## Tuning the band gap of LiO (P6_3/mmc) by adjusting the biaxial strain in the (0001) plane

For LiO (P6_3/mmc), the aim is a band gap of 5.189 eV within 0.004 eV. The biaxial strain in the (0001) plane is varied, and each setting is calculated with PBE0@PBE in GPAW. The crystal structures used here had been relaxed beforehand with PBEsol. The calculations are restricted to the following settings: -1.5, -0.75, 0, +0.75 and +1.5 %.

The initial setting is 0 %, and it gives 5.213 eV.
Because the value lies above the target and the direction is not yet known, we add a run at -0.75 %. It yields 5.189 eV.
This lies within the tolerance, which completes the search.